Matching a target band gap within crystals that contain indium

This search covers 16 crystals that contain indium. The target band gap is 0.741 eV, within 0.100 eV. Candidates are calculated one after the other with G0W0@PBE in ABINIT 10.8.3. The crystal structures were relaxed beforehand with PBE, a different method. For every candidate, the mean atomic mass is known in advance. It is listed below.

```
candidate          mean atomic mass (u)
InAlN2 (P4/mmm)                      42
YAlInN3 (P3m1)                       45
GaInAsP (P3m1)                       73
ScGaInN3 (P3m1)                      45
Al2InAsP2 (P3m1)                     51
InP (wurtzite)                       73
ScInO3 (P3m1)                        42
Al2InN3 (P-3m1)                      35
InAlSb2 (P3m1)                       96
InAlN2 (P-6m2)                       42
Al2InSb3 (P3m1)                      89
InP (zinc blende)                    73
LaInS3 (P3m1)                        70
GaInN2 (P-4m2)                       53
InAlN2 (P3m1)                        42
AlInAsP (P3m1)                       62
```

Among crystals that contain indium, a higher mean atomic mass mostly goes with a smaller band gap, according to earlier results. We use this to choose the next candidate. LaInS3 is calculated first. The band gap is 2.293 eV. The result is too high. Next is a crystal with a higher mean atomic mass: InAlSb2, with 96 u. It gives 0.729 eV. This crystal is the one sought. The search ends.